There are 11 crystals that contain zirconium to choose from. We want a volume per atom of 25.55 Å³, with a tolerance of 0.50 Å³. ABINIT computes one candidate at a time with revPBE. Below, each candidate appears with its known mean atomic mass.

```
candidate         structure  mean atomic mass (u)
ZrW2            cubic Laves                   153
ZrHfO4                P-4m2                    56
ZrO2               fluorite                    41
ScZr3            Cu3Au type                    80
CeZr3            Cu3Au type                   103
PbZrO3     cubic perovskite                    69
ZrHfS4                P-4m2                    66
YZr3             Cu3Au type                    91
ZrMoH                  Amm2                    63
ZrHfSe4               P-4m2                    98
ZrO2               P4_2/nmc                    41
```

The choice rests on earlier results for crystals that contain zirconium. There, a higher mean atomic mass mostly comes with a larger volume per atom.

The first calculation is for ZrO2 (P4_2/nmc). It yields 11.78 Å³. The result lies below the target. So we move to a higher mean atomic mass. CeZr3, with 103 u, gives 25.10 Å³. This crystal fits. The search is complete after two runs.